The goal is a volume per atom of 12.14 Å³ for Cu2O (Pn-3m), with a tolerance of 0.04 Å³. We vary the pressure and calculate each case with PBEsol in VASP 6.6.1. Only a fixed set of settings can be run: 0, 3, 6 and 9 GPa.

A first calculation at 0 GPa gives 12.63 Å³. Here the result is too high. Since pressure lowers the volume per atom, we can tell where to look rather than guess. The next run uses 6 GPa, and it yields 12.12 Å³. The run at 6 GPa gives 12.12 Å³, which is close enough to 12.14 Å³. The search ends after two runs. If we interpolate between the runs, 12.14 Å³ is reached exactly at roughly 5.76 GPa.